We look for the pressure that brings the lattice parameter c of Sb2O5 (P2_1/c) to 7.1821 Å (tolerance 0.0080 Å), calculating with PBEsol in the unnamed code. The calculations can be run at 0, 2.5, 5 and 10 GPa and at no other settings.

The first run, at 0 GPa, gives 7.2293 Å. The current result is too high, and pressure usually shortens the lattice parameters. The search therefore moves to 2.5 GPa and obtains 7.1850 Å. With this result inside the tolerance, the search is complete.